We looked for the biaxial strain in the (110) plane at which La2PbS4 (I-42d) has a volume per atom of 23.22 Å³, to within 0.03 Å³, using PBEsol in VASP 6.6.1. Only the settings -2.4, -1.6, -0.8 and 0 % were available for the runs.

At 0 %, the first calculation gave 23.28 Å³. Because stretching a crystal usually gives it more volume and the last result was too high, the next setting followed directly: -1.6 %. Its run gave 22.94 Å³. Since the target fell between the values at -1.6 % and 0 %, we tried -0.8 %, which lies between them, and got 23.11 Å³. No setting met the target. -0.8 % and 0 % are neighbours among the available settings and their results bracket 23.22 Å³, but neither was within the tolerance. The closest was 0 %, with 23.28 Å³. A straight line between the two results reaches the target at about -0.28 %.